Here is how I found the strain along [0001] under uniaxial stress at which Sb4TeSe (P-3m1) has a volume per atom of 28.818 Å³, to within 0.010 Å³. All runs were done with PBEsol in VASP. Runs are possible only at 0, +0.75, +1.5 and +2.25 %, so that is the set of settings to choose from.

The first setting was 0 %, with a result of 28.744 Å³. Since the value was too low and stretching a crystal usually gives it more volume, the sensible next step was +1.5 %. It gave 28.887 Å³. A straight line through the last two runs reaches the target at about +0.78 %, and the nearest setting available is +0.75 %, which gave 28.814 Å³. Since this lies within the tolerance, the search was complete after three runs.